### Tuning the volume per atom of Sn (diamond) by biaxial strain in the (110) plane

The workflow varies the biaxial strain in the (110) plane for Sn (diamond). It stops when the calculated volume per atom is within 0.050 Å³ of 35.510 Å³. All runs use HSE06 in the unnamed plane-wave code. Only the settings -1, -0.5, 0, +0.5 and +1 % are available for runs.

The first run is at 0 %. It gives 35.222 Å³.

The value so far is too low. Since stretching a crystal usually gives it more volume, the next setting is taken from the side this points to. That setting is +0.5 %. It gives 35.477 Å³. The result is close enough to the target. The search finishes after two runs.